The search looks for the share of I replaced by Br that brings the lattice parameter a of CsRbSnI6 (F-43m) to 10.732 Å within 0.040 Å, using PET-OMAD-S calculations in UPET. Runs are possible only at 0, 33.3, 66.7, 83.3 and 100 %.

The search starts at 0 % with a result of 11.493 Å. Result of the first run, at the edge of the range: too high. The search therefore moves to the only side left and runs 66.7 %, obtaining 11.016 Å. The last step went the right way but not far enough, so the next run is at 83.3 %, further on. It gives 10.886 Å.

The direction was right but the step too short. Going further, to 100 %, gives 10.717 Å. Result at 100 %: 10.717 Å. This meets the target, and the search ends after four runs. Interpolation between the runs puts an exact 10.732 Å at about 98.5 %.